Goal: find, among 14 films with (11-20) faces, a crystal whose electron affinity is 4.10 eV within 0.07 eV. Calculations use PBE in Quantum ESPRESSO, one candidate at a time.

The table below collects the band gap of each candidate, known from previous calculations.

```
candidate         crystal structure                    film  band gap (eV)
Cd2TeSe(11-20)                 P3m1                   4.5 Å           2.14
Ca3Se2S(11-20)                P-6m2                  10.2 Å           2.16
HgGeAsN(11-20)                 P3m1                   3.9 Å           1.59
AlAgO2(11-20)                  R-3m                   5.8 Å           1.47
In2B2SbP3(11-20)                  –  7 Å, Sb at the surface           0.36
Ga4As3P(11-20)                  R3m                  10.1 Å           0.88
Al2In3P5(11-20)                 R3m                   4.1 Å           2.04
Ga2SbP(11-20)                   R3m                   8.3 Å           0.94
La2LuYO6(11-20)                P3m1                   7.6 Å           2.78
Zn2SeS(11-20)                  P3m1                   5.9 Å           2.45
InAs(11-20)                wurtzite                   6.6 Å           1.08
YAgF4(11-20)                   R-3m                   7.9 Å           2.70
In5SbAsP3(11-20)                R3m                   6.5 Å           0.62
SrCd2Sb2(11-20)               P-3m1                   4.8 Å           1.29
```

Among films with (11-20) faces, a larger band gap has mostly gone with a smaller electron affinity in earlier results, so the choice is made with that in mind.

Zn2SeS(11-20) is calculated first and gives 3.61 eV. Since this falls short, a candidate with a smaller band gap is chosen: Cd2TeSe(11-20) (2.14 eV), which returns 3.55 eV. The result for Cd2TeSe(11-20) moved away from the target, against the rule of thumb, so band gap is not all that counts. The search goes on. With the value too low, HgGeAsN(11-20) comes next for its smaller band gap of 1.59 eV, and it gives 3.59 eV. Too low. Next is InAs(11-20), which has a smaller band gap (1.08 eV), giving 4.13 eV. Close enough to 4.10 eV. This crystal is the one, found after four runs.